### Biaxial strain in the (0001) plane needed for a chosen in-plane stress in BN (P6_3/mmc)

Which biaxial strain in the (0001) plane brings the in-plane stress of BN (P6_3/mmc) to 20.7 GPa within 2.0 GPa? Runs with rev-vdW-DF2 in VASP answer this. We can only run the calculations at -2, -1, +1 and +2 %.

The first run, at -2 %, gives -23.9 GPa.

So far the result is too low. We know that more stretching needs more tensile stress. This points to +1 %, which gives 10.3 GPa.

A straight line through the last two points gives about +1.9 %. The nearest available setting is +2 %. It yields 19.6 GPa.

That matches 20.7 GPa within the tolerance, and the search is done.